The ionisation energy of MgZnCdO3 (P3m1) should come to 4.96 eV, within 0.01 eV. I search over the thickness of a film with (11-20) faces, with PBEsol in SIESTA 5.4.2. Runs are possible at 4.6, 6.2, 7.7 and 9.3 Å only.

Starting point 6.2 Å. Result: 5.17 eV. Too high. One run does not show which way to go, so I try 4.6 Å. It gives 5.27 eV. The last step moved away from the target. So I try 7.7 Å, on the other side. Result: 5.08 eV. Closer, not there yet. I continue to 9.3 Å and get 4.97 eV. That is within the tolerance, so I stop here.